At which biaxial strain in the (10-10) plane does the mean nearest-neighbour distance of ZnS (wurtzite) come to 2.292 Å, within 0.001 Å? This is answered with PBEsol+D3 in GPAW. Runs are available only at -0.75, 0, +0.75 and +1.5 %.

A first run is made at 0 %. The result is 2.299 Å.

The result so far is too high. Since stretching a crystal usually moves its atoms apart, the next setting is -0.75 %. It gives 2.292 Å. This is within the tolerance. The search ends here.